The question was which of 9 crystals of space group Pmm2 that contain platinum reaches a maximum atomic spin moment of 1.89 μB within 0.07 μB, and we answered it by calculating one candidate at a time with PBE in SIESTA.

For each candidate the density of states near the Fermi level is already known from earlier calculations:

\begin{tabular}{lr}
\hline
candidate & DOS within 0.2 eV of the Fermi level (states/eV per atom) \\
\hline
Fe2Ni3Pt3 & 0.7 \\
MnCoNi3Pt3 & 1.1 \\
MnCoPdPt & 0.8 \\
CoNi2Pt & 1.4 \\
Ni2PdPt & 1.8 \\
FeCoNi3Pt3 & 1.2 \\
CoNi3PdPt3 & 1.3 \\
Fe2Co2Ni3Pt & 0.7 \\
MnNi2Pt & 0.9 \\
\hline
\end{tabular}

Since crystals of space group Pmm2 that contain platinum with a higher density of states near the Fermi level have mostly shown a smaller maximum atomic spin moment in earlier results, the candidates are chosen with this in mind.

We started with Fe2Co2Ni3Pt, which gives 2.93 μB. The value is above the target, and the next candidate therefore has a higher density of states near the Fermi level. For MnCoNi3Pt3, with 1.1 states/eV per atom, the result is 3.75 μB. Against the rule of thumb, MnCoNi3Pt3 took the value further from the target, which shows that the density of states near the Fermi level alone does not decide the outcome. The search went on. Since the result is too high, we chose CoNi2Pt, whose density of states near the Fermi level is higher at 1.4 states/eV per atom, and obtained 1.89 μB. This lies within the tolerance around the target of 1.89 μB, so this crystal is the one sought, found after three runs.